# Finding the biaxial strain in the (001) plane that gives ZrTi3Si3Ge (Pm) a chosen density

Calculations with r2SCAN in GPAW 26.7.0 are used to find the biaxial strain in the (001) plane at which the density of ZrTi3Si3Ge (Pm) comes to 5.07 g/cm³, within 0.01 g/cm³. The available runs cover 0, +1.2, +2.4 and +3.6 % and nothing in between.

The first run, at 0 %, gives 5.14 g/cm³.

So far the result is too high, and stretching a crystal usually lowers its density. That points the search toward +1.2 %, where the value becomes 5.07 g/cm³. This result falls inside the tolerance, and the search stops here.